Using PET-OMat-S in UPET, we calculated the shear modulus of one candidate at a time, looking among 15 crystals of space group Fmm2 for a value of 31.25 GPa within 3.00 GPa. The table below lists the volume per atom of each candidate, taken from earlier calculations.

```
candidate,volume per atom (Å³)
MnCoNi2B2,8.8
W3Si5Ge,14.0
Li2Cd2Pd3Pt9,15.5
Co7Pt,11.5
Al2Ga2AsP3,21.5
Si4GeSn3,26.1
FeCo3B2,8.8
Al2B2P3N,13.6
Fe2CoNi2Pt3,13.1
GaIn3As2N2,20.8
CoNi12PdPt2,11.8
CoNi2Cu3Rh2,12.2
Co2Sn3Pb,19.3
Si3Ge,22.3
Si3Sn,25.1
```

For crystals of space group Fmm2, earlier results indicated that a larger volume per atom mostly went with a lower shear modulus. We used this to choose among the candidates. Starting with CoNi2Cu3Rh2, we found a shear modulus of 61.90 GPa. The last value exceeded the target, so Li2Cd2Pd3Pt9, with its larger volume per atom of 15.5 Å³, was calculated next, giving 49.63 GPa. Treating the last two results as lying on a straight line suggested a volume per atom of about 20.4 Å³, so GaIn3As2N2, with 20.8 Å³, was calculated next, yielding 33.18 GPa. This crystal met the target within the tolerance, and the search ended after three runs.